The question is at which biaxial strain in the (001) plane the strain normal to the plane of SiGe3 (P2_1/m) reaches 1.0 %, within 0.1 %, and LDA calculations in CP2K 2026.2 are used to find it. Keep in mind that the available settings are limited to -2, -1, +1 and +2 %.

A first calculation at +1 % comes out at -0.4 %.

At this point the result is too low. We know that a crystal that is stretched in a plane usually gets thinner across it, so the search moves to -1 %, and that run gives 0.5 %.

Drawing a straight line through the two most recent points puts the target near -2.1 %, so the next run is at -2 %, the closest setting available, and it yields 1.0 %.

This is close enough to the target of 1.0 %, and the search ends after three runs.